Here we look for the pressure at which the minimum direct gap of Sc3InN4 (Pm-3m) equals 1.718 eV, within 0.004 eV, based on HSE06 calculations in the unnamed plane-wave code. All calculations start from structures that had already been relaxed with LDA. Runs are available only at the following settings: 0, 5, 10, 15 and 20 GPa.

The first run, at 0 GPa, gives 1.753 eV. Since the first value, taken at one end of the available settings, was too high, the remaining candidates all lie on a single side. Next comes 5 GPa, and it gives 1.731 eV. The last two runs, joined by a straight line, give an estimate of about 8.0 GPa. The next run therefore goes to 10 GPa, the nearest available setting, giving 1.709 eV. No setting meets the tolerance. The target of 1.718 eV lies between the results for 5 GPa and 10 GPa, but neither is close enough. The closest is 10 GPa, with 1.709 eV. A straight line between the two results reaches 1.718 eV at about 8.0 GPa.